### Searching crystals that contain magnesium for a wanted minimum direct gap

Which of 8 crystals that contain magnesium has a minimum direct gap of 1.81 eV, within 0.10 eV? The minimum direct gap was calculated with LDA (VWN) in FLEUR, one candidate at a time. Structures were relaxed with HSE06 first, and the properties were then calculated on those fixed structures with a different method. The candidates are listed below together with their mean atomic mass, which was already available.

| candidate | structure | mean atomic mass (u) |
|---|---|---|
| MgF2 | rutile | 20.77 |
| Mg2C | antifluorite | 20.21 |
| MgSiAs2 | I-42d | 50.56 |
| MgSe | wurtzite | 51.64 |
| MgPb2SeS2 | P-3m1 | 96.97 |
| Mg2Si | antifluorite | 25.56 |
| MgO | rock salt | 20.15 |
| MgO2 | Pa-3 | 18.77 |

The choice is guided by earlier results for crystals that contain magnesium. In these, crystals with a higher mean atomic mass mostly have a smaller minimum direct gap.

A first calculation for MgO2 yields a minimum direct gap of 4.20 eV. Too high, so we looked for a higher mean atomic mass. The choice is MgSiAs2, whose mean atomic mass is 50.56 u, and the result is 1.14 eV. Too low, so we looked for a lower mean atomic mass. The choice is MgF2, whose mean atomic mass is 20.77 u, and the result is 6.72 eV. Since the value is too high, the next candidate should have a higher mean atomic mass. That is Mg2Si, at 25.56 u, and it yields 1.80 eV. That matches the target of 1.81 eV, and the search ends with this crystal.